**Target ionisation energy search in films that contain yttrium**

This search goes through 13 films that contain yttrium, calculating the ionisation energy of each in turn with PBE in CP2K 2026.2, until one reaches 6.773 eV within 0.200 eV. Before the calculations, each structure was relaxed with PBEsol. Each candidate's band gap, known from earlier calculations, is shown in the table.

| candidate | crystal structure | film | band gap (eV) |
|---|---|---|---|
| YGa3O6(0001) | – | 9 Å, Y at the surface | 1.7 |
| LaY3O6(010) | Cm | 3.7 Å | 2.8 |
| YScAl2N4(11-20) | R-3m | 6.2 Å | 1.5 |
| YSc4N5(100) | C2/m | 18.6 Å | 0.3 |
| YAgTe2(100) | P-42_1m | 6.9 Å | 1.4 |
| YSc2In2N5(010) | Immm | 4.7 Å | 1.0 |
| KY2AgO4(010) | C2/m | 5.1 Å | 1.2 |
| YAl2N3(110) | Cmc2_1 | 5.0 Å | 1.8 |
| Y2TeO6(10-11) | R-3 | 19.5 Å | 2.8 |
| YScInN3(110) | I4mm | 9.4 Å | 0.9 |
| YSc2N3(110) | I4/mmm | 4.6 Å | 0.4 |
| YTaO4(100) | P2_1 | 5.1 Å | 3.0 |
| YAlO3(11-20) | R-3c | 10.5 Å | 4.1 |

The choice is guided by earlier results for films that contain yttrium: where the band gap is larger, the ionisation energy is mostly higher too. A first calculation, for YSc2N3(110), returns 2.900 eV. Below target, so the search moves to a larger band gap: YTaO4(100) at 3.0 eV gives 6.780 eV. That matches the target of 6.773 eV, so this is the crystal the search was looking for. Total: two runs.